Question: which of 10 crystals that contain phosphorus has an elastic constant C33 of 136.91 GPa, within 5.00 GPa? Elastic constant C33 was calculated one candidate at a time with LDA in CP2K 2026.2.

Earlier calculations give the following mean nearest-neighbour distances for the candidates:

| candidate | structure | mean nearest-neighbour distance (Å) |
|---|---|---|
| Al3P2N | P3m1 | 2.11 |
| Ca2PCl | P3m1 | 2.76 |
| AlSbPN | R3m | 2.12 |
| Zn2HgBiP | P4mm | 2.61 |
| Al2InP2N | I-4m2 | 2.19 |
| BPO4 | I-4 | 1.47 |
| Al4As3P | P3m1 | 2.40 |
| In2PBr | R3m | 2.67 |
| Ga2SbP | P-4m2 | 2.44 |
| In3AsPN | P3m1 | 2.36 |

For crystals that contain phosphorus, previous results show a trend: larger mean nearest-neighbour distance, mostly lower elastic constant C33. The choice of candidates follows it.

The first run, for Al3P2N, gives 240.68 GPa.

That is above target. Next is Ca2PCl, with a larger mean nearest-neighbour distance of 2.76 Å. Result: 82.81 GPa.

A straight line through the last two results puts the target at a mean nearest-neighbour distance of about 2.54 Å. The closest remaining candidate is Zn2HgBiP (2.61 Å), which gives 42.39 GPa.

The result for Zn2HgBiP moved away from the target, against the rule of thumb, so mean nearest-neighbour distance is not the only factor. Since the value is too low, a smaller mean nearest-neighbour distance is needed. AlSbPN, with 2.12 Å, gives 138.67 GPa.

This crystal meets the target within the tolerance. Total: four runs.